## The pressure at which ZnTe (zinc blende) reaches the wanted band gap

Our aim was to tune the pressure until the band gap of ZnTe (zinc blende) came within 0.020 eV of 1.574 eV. All runs were done in VASP with PBEsol. The runs were limited to 0, 1, 2, 3 and 4 GPa, so no other settings were available to us.

We started at 0 GPa and got 1.235 eV. The value from the first run, at the extreme setting, was too low. With only one direction left to go, we moved on to 2 GPa. This run gave 1.411 eV. Drawing a straight line through the last two results puts the target near 3.9 GPa, so we ran the closest available setting, 4 GPa, and got 1.567 eV. That lies within the tolerance of the target, so no more runs are needed.

All of the runs described so far are summarised in the table below, in the order in which they were made.

```
pressure (GPa),band gap (eV)
0,1.235
2,1.411
4,1.567
```